### A crystal with a set formation energy, sought among crystals of space group P1

Using MACE-MPA-0 in MACE, we calculate the formation energy of one candidate after another from 12 crystals of space group P1 until one comes within 0.0900 eV/atom of -2.6982 eV/atom. Each candidate's volume per atom, known from earlier work of this kind, is given in the table that follows.

```
candidate       volume per atom (Å³)
Sc7Ga5Ge6O30                   12.43
KLi2AuO2                       16.02
Li2In2SiGe3O12                 12.42
TiGe3N4O2                      14.71
Li2Ga2SiGe3O12                 11.32
NiPd5Sn8                       20.76
Li2Al2SiGe3O12                 10.84
ScAl4Ga2InO12                  11.02
Al2In2SbAs2P                   26.92
Na7AgB4O10                     12.14
AlInSiGeO7                     11.49
AlGa2In2As5                    25.93
```

For crystals of space group P1, previous results indicate that the formation energy is mostly higher where the volume per atom is larger. The search makes use of this when choosing the next crystal.

Starting with Sc7Ga5Ge6O30, we obtain a formation energy of -2.5425 eV/atom. As the result lies above the target, the next choice is AlInSiGeO7, with a smaller volume per atom of 11.49 Å³. It gives -2.3962 eV/atom. This goes against the rule of thumb: AlInSiGeO7 lies further from the target than before. Volume per atom is therefore not all that matters, and we carry on. As the result lies above the target, the next choice is ScAl4Ga2InO12, with a smaller volume per atom of 11.02 Å³. It gives -2.7193 eV/atom. Since this agrees with -2.6982 eV/atom, the crystal sought has been found, after three runs.